The task is to find the biaxial strain in the (100) plane at which the maximum atomic spin moment of LaCoSO2 (Pmm2) reaches 0.45 μB, within 0.01 μB. This is determined by calculations with PBE in VASP. Settings other than -3, -2, -1 and 0 % cannot be run.

A first calculation at 0 % yields 0.37 μB. Run 1 was made at an extreme setting. Its result falls short of the target, which leaves the settings on one side as the only candidates. −1 % follows and yields 0.42 μB. The linear estimate is −1.6 %. The next run is therefore at −2 %, and it gives 0.45 μB. This meets the target of 0.45 μB within the tolerance, and the search stops here.